Searching crystals of space group R-3m for a target minimum direct gap

We search 13 crystals of space group R-3m for a minimum direct gap of 4.333 eV, with a tolerance of 0.200 eV, calculating one candidate at a time with B3LYP in VASP. Structural relaxation was done beforehand, with PBEsol.

The following table gives the known mean atomic mass for each candidate.

| candidate | mean atomic mass (u) |
|---|---|
| RbBiSe2 | 113 |
| CdPb3Te4 | 156 |
| RbBiS2 | 90 |
| YCuO2 | 46 |
| RbBiTe2 | 137 |
| ScInN2 | 47 |
| CsCdCl3 | 70 |
| CsMgCl3 | 53 |
| SrCaF4 | 34 |
| ScAlN2 | 25 |
| NaInF4 | 36 |
| GeSnTe2 | 112 |
| K3Cu3P2 | 46 |

To guide the choice, we rely on earlier results for crystals of space group R-3m: where the mean atomic mass is higher, the minimum direct gap is mostly smaller.

The first candidate is K3Cu3P2, whose minimum direct gap comes out at 2.672 eV. To bring the value up, we pick a crystal with a lower mean atomic mass: ScAlN2, at 25 u. This gives 4.333 eV. This crystal meets the requirement, so no further candidates need to be checked.